To establish the strain along [100] under uniaxial stress at which the minimum direct gap of Ge4TeSe2S (Pm) equaled 1.82 eV to within 0.01 eV, a series of PBE0@PBE calculations was run in GPAW. All calculations used structures previously relaxed with rev-vdW-DF2. Only the settings -2, -1, 0, +1 and +2 % were available for the calculations.

The search began at -2 %, which gave 1.67 eV. Since the opening run at an outermost setting fell short of the target, the search continued on the one remaining side, with 0 %, which yielded 1.77 eV. A straight line through the last two runs reached the target at about +1.0 %. The nearest available setting, +1 %, gave 1.82 eV. This met the target of 1.82 eV within the tolerance, completing the search after three runs.